### Which biaxial strain in the (001) plane gives Sc5InN6 (C2/m) the wanted volume per atom

Goal: a volume per atom of 11.1 Å³ for Sc5InN6 (C2/m), within 0.1 Å³, by choice of biaxial strain in the (001) plane. The runs are done with MACE-MPA-0+D3(BJ) in MACE. Only the settings -1.6, -0.8, 0, +0.8 and +1.6 % are available for runs.

The first run, at +0.8 %, gives 11.5 Å³. It is known that stretching a crystal usually gives it more volume. The value so far is too high, so the next run uses −0.8 %, with a result of 11.3 Å³. Fitting a straight line to the last two results puts the target near −2.40 %. The run at −1.6 %, the nearest setting, gives 11.1 Å³. This falls within the tolerance. The search is complete after three runs.